**Controlling the minimum direct gap of MoSe2 (P6_3/mmc) through the number of layers**

To locate the number of layers giving a minimum direct gap of 1.61 eV (within 0.01 eV) for MoSe2 (P6_3/mmc), a series of LDA calculations was run in SIESTA 5.4.2. The grid of settings comprised 1, 2, 3 and 5 layers only.

At 3 layers, the initial calculation yielded 1.53 eV. Since the value was below the target and one run gave no indication of direction, a second calculation was performed at 5 layers, yielding 1.52 eV. The value had moved away from the target, so the search was reversed and continued at 1 layer, giving 1.61 eV. The value was within the tolerance, and the search was complete after three runs.